## Which of the crystals of space group Fmm2 reaches the wanted formation energy

This search goes through 16 crystals of space group Fmm2 until one reaches a formation energy of -0.9186 eV/atom within 0.0400 eV/atom. Calculations use PBE in the unnamed code, one candidate at a time.

Earlier calculations give the following values of volume per atom for the candidates.

| candidate | volume per atom (Å³) |
|---|---|
| Cs2HgPdI5Cl | 42.93 |
| NiIr3Si2Ge2 | 14.09 |
| Rb2SnBr3Cl3 | 34.49 |
| Co2Ni2Si7Ge | 13.34 |
| MnFeNi | 11.05 |
| Mg3ZnCd8Pd2Pt2 | 18.59 |
| CuAg11Sn4 | 19.06 |
| Al12Ni2Rh6IrRu3 | 13.32 |
| Na3PSe2S2 | 23.75 |
| NiCuRh | 12.73 |
| WMo3N4 | 10.10 |
| GaIn3Sb2As2 | 31.32 |
| K3PSe2S2 | 30.70 |
| Al2Ga2SbAs3 | 25.12 |
| Co3Ni2CuRh2 | 12.06 |
| Li3PSe2S2 | 21.82 |

The choice of candidate follows a trend seen in earlier results for crystals of space group Fmm2: a larger volume per atom mostly comes with a lower formation energy. For NiCuRh, the first candidate, the calculated formation energy is 0.1640 eV/atom. The result is above the target. We move to a larger volume per atom and try Rb2SnBr3Cl3 (34.49 Å³), which gives -1.4158 eV/atom. Joining the last two results by a straight line gives a volume per atom of about 27.64 Å³. Al2Ga2SbAs3, with 25.12 Å³, is nearest among those left and yields -0.3372 eV/atom. A linear estimate from the last two results points to a volume per atom near 30.17 Å³. The closest remaining candidate is K3PSe2S2, at 30.70 Å³, with a result of -0.9342 eV/atom. It is the crystal that was looked for, found after four runs.